Searching films that contain titanium for a target electron affinity

We want to find, among 10 films that contain titanium, one with an electron affinity of 5.15 eV, give or take 0.10 eV. Candidates are calculated one after another with LDA in Quantum ESPRESSO. The crystal structures were relaxed beforehand with PBEsol. Earlier calculations provide the band gap for every candidate, shown here.

```
candidate          crystal structure                    film  band gap (eV)
Ti3Sn3Se2S10(110)                  –  8 Å, Se at the surface            0.5
TiSnS4(110)                        –   8 Å, S at the surface            0.5
TiSiC2(11-20)                 P6_3mc                   8.1 Å            0.6
SrTiO3(100)                   I4/mcm                  11.0 Å            2.5
MgTiO3(0001)                       –  9 Å, Mg at the surface            3.6
HfTiO4(010)                 P2_12_12                  10.1 Å            2.8
TiO2(001)                   I4_1/amd                   9.6 Å            1.4
BaTiSe3(11-20)                  P3m1                   9.0 Å            0.8
ZrTiO4(010)                   P2_1/m                   7.2 Å            3.2
MgTi2SnO6(0001)                    –  9 Å, Sn at the surface            2.8
```

Earlier results for films that contain titanium show that those with a larger band gap mostly have a smaller electron affinity, which guides the choice. For TiSnS4(110), the first candidate, the calculated electron affinity is 5.75 eV. Since the value is too high, a crystal with a larger band gap comes next. That is TiO2(001), at 1.4 eV, and it yields 5.13 eV. This is the crystal in question, found after two runs.